Which pressure gives Tl3AsS3 (R3m) the wanted lattice parameter a

The lattice parameter a of Tl3AsS3 (R3m) was to be brought to 9.4534 Å, within 0.0300 Å, by choosing the pressure. Each run used rSCAN in VASP 6.6.1. Runs were possible only at 0, 2, 4 and 6 GPa.

A first calculation at 6 GPa returned 9.1711 Å. It is known that pressure usually shortens the lattice parameters. Because the current value was too low, 2 GPa was chosen next. It gave 9.4606 Å. The result fell inside the tolerance, so no further runs were made. The search took two runs. Interpolating between runs, exactly 9.4534 Å would have been reached at about 2.10 GPa.